Among 9 crystals that contain rhodium, we want one whose quasiparticle mass enhancement comes to 1.08, within 0.01. The calculations use PBEsol+DMFT in w2dynamics, one candidate at a time. Keep in mind that the structures were first relaxed with r2SCAN, and only then were the values calculated with another method. The calculations assume a paramagnet at 600 K. Before we start, it helps to look at the maximum lasting d-shell moment of each candidate. These values come from earlier calculations:

| candidate | structure | max. lasting moment of a d shell (μB) |
|---|---|---|
| In6Rh | P4/mmm | 0.039 |
| VRh6Sb | P4/mmm | 0.153 |
| Ta3Rh | Pm-3n | 0.033 |
| NbAl5Rh4 | P4/mmm | 0.076 |
| Pt3Rh | P4/mmm | 0.267 |
| PdRh2 | Immm | 0.224 |
| Co6NiRh | Pmm2 | 0.852 |
| AlGaRh2 | Heusler | 0.044 |
| PtRh3 | Cu3Au type | 0.158 |

Here is a helpful pattern from earlier results: among crystals that contain rhodium, the maximum lasting d-shell moment and the quasiparticle mass enhancement mostly rise together. So we let the maximum lasting d-shell moment guide our choice.

1. We start with PtRh3. Its quasiparticle mass enhancement comes out as 1.20.
2. That is too high, so next we try a crystal with a smaller maximum lasting d-shell moment: NbAl5Rh4, whose maximum lasting d-shell moment is 0.076 μB. It gives 1.08.

This crystal matches the target of 1.08, so we are done after two runs.